Screening of crystals that contain bromine for a given refractive index

Which of 10 crystals that contain bromine has a refractive index of 1.89, within 0.02? Candidates are run in turn with PBE+D3(BJ) in VASP. The candidates and their band gaps, as obtained in earlier calculations, are listed here.

| candidate | band gap (eV) |
|---|---|
| InBrO (Pmmn) | 2.057 |
| BeIBr (Ima2) | 4.458 |
| NbAlBr2N2 (Pm) | 1.036 |
| BeBrCl (Pbam) | 5.656 |
| AuBr (I4_1/amd) | 1.753 |
| LiCuBr2 (P-4m2) | 1.842 |
| CdHgI2Br2 (Pmm2) | 1.421 |
| LiInBr4 (Cmmm) | 1.508 |
| LiAlBr4 (Cmmm) | 2.395 |
| BiSbBr6 (C2) | 2.285 |

Among crystals that contain bromine, a larger band gap has mostly gone with a lower refractive index in earlier results, and the search uses this to choose the next candidate.

1. The first candidate is AuBr. Its refractive index comes out as 2.38.
2. Since the result is above target, BeIBr is chosen for its larger band gap of 4.458 eV. It gives 1.86.
3. Since the result is below target, LiAlBr4 is chosen for its smaller band gap of 2.395 eV. It gives 1.97.

Search closed without a match. From the results so far and the rule guiding the search, the wanted crystal should have a band gap between 2.395 eV and 4.458 eV, yet none of the untried candidates falls in that range. The closest result was that of BeIBr, at 1.86.